You want to know what biaxial strain in the (001) plane brings the density of MnFeNi6 (Fm-3m) to 9.06 g/cm³, give or take 0.01 g/cm³. I find out with PBEsol in VASP. The available runs cover -2.25, -1.5, -0.75 and 0 %, with nothing in between.

Starting at 0 %, I get a value of 8.96 g/cm³.
The value so far is too low. Since stretching a crystal usually lowers its density, I move to -1.5 %, which gives 9.09 g/cm³.
Since the runs at -1.5 % and 0 % bracket the target, I run -0.75 % in between and get 9.02 g/cm³.
Although 9.06 g/cm³ falls between the results for the neighbouring settings -1.5 % and -0.75 %, neither of them comes within the tolerance, so the search ends without a match. Of the two, -1.5 % comes closest with 9.09 g/cm³, and interpolating linearly between them puts the target near -1.18 %.